Which biaxial strain in the (001) plane gives FeMoB (Fmmm) the right maximum atomic spin moment

At which biaxial strain in the (001) plane does FeMoB (Fmmm) reach a maximum atomic spin moment of 2.015 μB, within 0.010 μB? We answer that by running PBE calculations in Quantum ESPRESSO. The runs are limited to 0, +1, +2 and +3 %, with nothing in between.

Our first run is at 0 %, and it comes out at 1.949 μB. Too low on the first try, and that was at the end of the range, so there is nothing further in that direction. We go to +1 %, which comes out at 2.017 μB. This result meets the target within the tolerance, and with two runs made, we're finished. To hit 2.015 μB exactly, interpolation between the runs suggests about +0.97 %.